The question here is simple: which thickness of a film with (100) faces gives MgGa2SiN4 (I-42m) a mean nearest-neighbour distance of 1.8216 Å, to within 0.0009 Å? We answer it step by step with PET-OMAD-S calculations in UPET 0.3.1. Only the following settings are available for the runs: 4.5, 6.8, 9.1 and 11.4 Å.

Our first calculation is at 11.4 Å. The result is 1.8266 Å. Our first run sat at one end of the range of settings, and the value it gave was too high. The only way forward is towards the other end, so we try 9.1 Å next and obtain 1.8221 Å. This is near enough to 1.8216 Å, so we stop after two runs.